This search covers 16 crystals that contain nickel. It seeks a minimum optical phonon frequency of 76.44 cm⁻¹ (tolerance 5.00 cm⁻¹) and calculates it with HSE06 in the unnamed code for one candidate at a time.

Known volume per atom of the candidates, from earlier calculations, is listed below.

| candidate | volume per atom (Å³) |
|---|---|
| ZrNi6Si4 (P-6m2) | 11.963 |
| Al4CoNi2Ir (Pmmm) | 12.084 |
| MnCo5Ni2 (I4/mmm) | 11.792 |
| NiAuSn (I4/mmm) | 17.233 |
| Ti5Ni3 (P4/mmm) | 14.229 |
| GaNi5P (P4/mmm) | 11.231 |
| In4NiPd (P4/mmm) | 20.658 |
| Al2NiAg (Heusler) | 13.929 |
| BaNiIr2 (R3m) | 22.284 |
| NiIrSi2 (Pmm2) | 12.380 |
| Al3Ni2Rh (P-3m1) | 12.317 |
| Al2NiRh (Heusler) | 12.556 |
| SrNiGe3 (I4mm) | 18.905 |
| CoNi3 (Cu3Au type) | 11.066 |
| Ni4Mo (I4/m) | 11.244 |
| AlNiCuIr (Pmmm) | 12.357 |

Earlier results for crystals that contain nickel show that those with a larger volume per atom mostly have a lower minimum optical phonon frequency. This guides the choice here.

The search starts with Al2NiRh, which gives 164.04 cm⁻¹. The result exceeds the target, so the search moves to a larger volume per atom: In4NiPd (20.658 Å³) yields 79.79 cm⁻¹. That matches the target of 76.44 cm⁻¹, so this is the crystal sought. The search ends after two runs.